For Al2In2SeS3 (Pm), the density should reach 4.233 g/cm³, within 0.010 g/cm³. The task is to find the biaxial strain in the (010) plane at which this happens. Each run is a PBEsol calculation in GPAW. We were limited to runs at -1.5, -0.75, 0, +0.75 and +1.5 %.

The search begins at −1.5 %. Here the result is 4.407 g/cm³. So far the result is too high. Since stretching a crystal usually lowers its density, the next setting should be 0 %. The run with 0 % gives 4.311 g/cm³. The last two runs define a straight line. This line reaches the target at roughly +1.22 %. The run at the nearest setting, +1.5 %, gives 4.205 g/cm³. The target lies between the results at 0 % and +1.5 %. So the next run is at +0.75 %, between them. It gives 4.256 g/cm³. Between +0.75 % and +1.5 % there is no further setting. The target of 4.233 g/cm³ lies between their two results. Still, both are outside the tolerance. Of the two, +0.75 % comes closest with 4.256 g/cm³. A linear estimate gives about +1.09 % for the target.